Candidates: 11 crystals that contain aluminium. The bulk modulus of each is calculated in turn with PET-OMat-S in UPET until one reaches 71 GPa within 4 GPa. Candidate formation energies from earlier calculations are tabulated below.

<table>
<tr><th>candidate</th><th>formation energy (eV/atom)</th></tr>
<tr><td>AlGaIn3Sb5 (R3m)</td><td>-0.106</td></tr>
<tr><td>Al3NiPt (P3m1)</td><td>-0.790</td></tr>
<tr><td>YAlN2 (P3m1)</td><td>-1.296</td></tr>
<tr><td>AlPb2 (I4/mmm)</td><td>0.158</td></tr>
<tr><td>Al4Te3 (R-3m)</td><td>-0.112</td></tr>
<tr><td>Al2Ga2Sb3As (Pm)</td><td>-0.197</td></tr>
<tr><td>Al3Rh2Ir (C2/m)</td><td>-1.044</td></tr>
<tr><td>TiTaAl9Mo (Fmm2)</td><td>-0.349</td></tr>
<tr><td>Ti4AlSiC2 (P-6m2)</td><td>-0.777</td></tr>
<tr><td>TiTaAl3Ni3 (R3m)</td><td>-0.408</td></tr>
<tr><td>Li2AlGa2Ge (P1)</td><td>-0.200</td></tr>
</table>

Within crystals that contain aluminium, earlier results link a higher formation energy to a lower bulk modulus in most cases. The selection relies on this.

First run: TiTaAl9Mo, giving 125 GPa. The last value is too high. Moving to a higher formation energy, the next candidate is AlPb2, with 0.158 eV/atom. It gives 32 GPa. A straight line through the last two results places the target at a formation energy of about -0.055 eV/atom. Of the remaining candidates, AlGaIn3Sb5 is nearest, at -0.106 eV/atom, and gives 39 GPa. The last value is too low. Moving to a lower formation energy, the next candidate is Li2AlGa2Ge, with -0.200 eV/atom. It gives 48 GPa. Search closed without a match. The results so far and the search rule place the wanted crystal at a formation energy between -0.349 eV/atom and -0.200 eV/atom. None of the untried candidates falls in that interval. Closest result: Li2AlGa2Ge, at 48 GPa.